**Locating a specified elastic constant C33 among crystals of space group I4/mmm**

Among 14 crystals of space group I4/mmm, one with an elastic constant C33 of 223 GPa, within 8 GPa, is sought. Calculations use PET-OMat-S in UPET, one candidate per run. Candidate mean nearest-neighbour distances from earlier calculations are tabulated below.

| candidate | mean nearest-neighbour distance (Å) |
|---|---|
| MnPd4 | 2.7128 |
| Nb2Cu3 | 2.6483 |
| Al2Ni5Cu | 2.5085 |
| Ga | 2.9868 |
| InCuAg2 | 2.8568 |
| Au5Pd3 | 2.8641 |
| InCuAu2 | 2.8786 |
| InNi3 | 2.6118 |
| Pt8SiGe3 | 2.5111 |
| BaMnPb2 | 3.1463 |
| Co2NiCu | 2.4601 |
| K3Co2Cl7 | 2.6454 |
| Al3W2 | 2.6726 |
| Zn5Te4S | 2.6473 |

Among crystals of space group I4/mmm, mean nearest-neighbour distance and elastic constant C33 mostly move in opposite directions in earlier results: a larger mean nearest-neighbour distance goes with a lower elastic constant C33. The search uses this.

First run: InCuAu2, giving 115 GPa. To raise the value, a crystal with a smaller mean nearest-neighbour distance is taken: InNi3, at 2.6118 Å. Its result is 187 GPa. Joining the last two results by a straight line gives a mean nearest-neighbour distance of roughly 2.4784 Å for the target. The closest candidate left is Co2NiCu, with 2.4601 Å. It gives 244 GPa. From a straight line through the two latest results, the target corresponds to a mean nearest-neighbour distance of about 2.5160 Å. The next candidate is Pt8SiGe3, at 2.5111 Å, with a result of 223 GPa. The target of 223 GPa is met by this crystal, and the search stops here.